### Finding the strain along [001] under uniaxial stress that gives BaSnO3 (cubic perovskite) the wanted minimum direct gap

This section looks for the strain along [001] under uniaxial stress that brings the minimum direct gap of BaSnO3 (cubic perovskite) to 1.276 eV within 0.010 eV. Each run is a PBEsol calculation in the unnamed plane-wave code. Runs can only be done at the following settings: -1, 0, +1 and +2 %.

The first run, at 0 %, gives 1.341 eV. We are above the target and do not yet know which way to go, so we also run at −1 %. That gives 1.399 eV. Fitting a straight line to the last two points gives about +1.1 %. The closest setting we can use is +1 %, with a result of 1.273 eV. That falls within the tolerance, so the search is finished.